**Choice of biaxial strain in the (001) plane for a target in-plane stress of InAlN2 (Pmn2_1)**

Runs with PET-MAD-S 1.6 in UPET determine at which biaxial strain in the (001) plane the in-plane stress of InAlN2 (Pmn2_1) comes to 5.151 GPa, within 1.000 GPa. Results can be obtained for -3, -1.5, +1.5 and +3 %, but not for intermediate or other settings.

At −3 %, the first run yields −12.122 GPa. As the value is too low and more stretching needs more tensile stress, the next run uses +1.5 %. The result is 5.030 GPa. The result meets the target of 5.151 GPa within tolerance, so the search stops here, after two runs.